## Finding a crystal with a wanted density among crystals that contain indium

Target: a density of 4.7 g/cm³, within 0.1 g/cm³, among 12 crystals that contain indium. Candidates are computed one by one using GFN1-xTB in tblite 0.8.0.

The known mean atomic mass of each candidate:

| candidate | structure | mean atomic mass (u) |
|---|---|---|
| GaIn5BiP5 | Pmm2 | 83.97 |
| Ga3InAs4 | P3m1 | 77.96 |
| In5SbAs3P | R3m | 95.16 |
| In5SbAs2P2 | I-4m2 | 90.77 |
| Ga5InAs6 | Pmm2 | 76.08 |
| AlIn5B2P8 | Pm | 54.41 |
| Ga3In4As2P5 | R3m | 69.51 |
| In6SbAs2P3 | P31m | 87.79 |
| AlGaInP3 | Cm | 50.74 |
| Al3GaIn6P10 | C2 | 57.47 |
| Al2In6AsP7 | P3m1 | 64.66 |
| Al4In3As4P3 | R3m | 60.36 |

For crystals that contain indium, earlier results mostly pair a higher mean atomic mass with a higher density, and this guides the search.

Starting with GaIn5BiP5, the density comes out as 5.0 g/cm³.

Too high. Next is Ga3InAs4, with the lower mean atomic mass of 77.96 u, giving 5.3 g/cm³.

The result for Ga3InAs4 moved away from the target, against the rule of thumb, so the mean atomic mass is not all that counts. The search continues. Since the value is too high, we pick Al2In6AsP7 with its lower mean atomic mass (64.66 u) and obtain 4.3 g/cm³.

The last two results, joined by a straight line, suggest a mean atomic mass of roughly 69.98 u. The remaining candidate nearest to it, Ga3In4As2P5 at 69.51 u, yields 4.7 g/cm³.

The result is within tolerance, so this is the crystal sought, and the search ends after four runs.